Calculations with PBEsol, run in the unnamed plane-wave code, are used to find the biaxial strain in the (110) plane that brings the product of resistivity and mean free path of Ta2Si (I4/mcm) to 17.778 ×10⁻¹⁶ Ω m², allowing 0.060 ×10⁻¹⁶ Ω m² either way. The choice is limited, as the calculations can be carried out only at 0, +1, +2 and +3 %.

The opening run is made at 0 % and returns 17.913 ×10⁻¹⁶ Ω m².

The search began at an extreme setting, and the result came out too high. That leaves settings on one side only. Trying +2 % next gives 16.898 ×10⁻¹⁶ Ω m².

Since the results at 0 % and +2 % bracket the target, we try +1 %, which sits between them, and obtain 17.598 ×10⁻¹⁶ Ω m².

The target of 17.778 ×10⁻¹⁶ Ω m² falls in the gap between two neighbouring settings, 0 % and +1 %, and neither result is within the tolerance. The search therefore stops with 0 % as the closest, at 17.913 ×10⁻¹⁶ Ω m². Drawing a straight line between the two results suggests the target would be met at about +0.4 %.